Among 15 crystals that contain lead, find one with a formation energy of −0.4710 eV/atom (tolerance 0.0900 eV/atom). Calculations: PBE in Quantum ESPRESSO, one candidate per run. Each candidate's volume per atom, from earlier calculations:

| candidate | volume per atom (Å³) |
|---|---|
| Rh6GePb (P-6m2) | 15.27 |
| CaHf2PbO6 (I-42m) | 13.70 |
| MgMoPb2O6 (Fm-3m) | 12.94 |
| Zr2Pb2P3Cl3 (P-6m2) | 23.04 |
| HfTi2Pb3O9 (P-3m1) | 13.26 |
| La2Pb (P6_3/mmc) | 33.38 |
| SnPb4Se3S2 (R-3m) | 28.35 |
| BaRu2PbO6 (P4/mmm) | 12.96 |
| ZrPbS3 (Pnma) | 25.07 |
| Cs2BaPbBr6 (P4/mmm) | 47.23 |
| Ti2SnPb3O9 (P4mm) | 14.46 |
| NbPb2SbO6 (Amm2) | 19.26 |
| KPbP (Imma) | 28.62 |
| Ba2SnPbO6 (P4/mmm) | 15.62 |
| InPb (R-3m) | 29.86 |

The choice uses a trend from earlier results for crystals that contain lead: where the volume per atom is larger, the formation energy is mostly higher too.

Ti2SnPb3O9 goes first and gives a formation energy of −1.9692 eV/atom. Too low. A larger volume per atom should help, so the next candidate is InPb, with a volume per atom of 29.86 Å³. It gives −0.0018 eV/atom. A linear estimate from the last two points gives a volume per atom of about 26.19 Å³. ZrPbS3 (25.07 Å³) is nearest and gives −1.1598 eV/atom. A straight line through the last two results puts the target at a volume per atom of about 27.92 Å³. Closest among those left is SnPb4Se3S2 (28.35 Å³), which gives −0.5342 eV/atom. It matches −0.4710 eV/atom, which ends the search after four runs.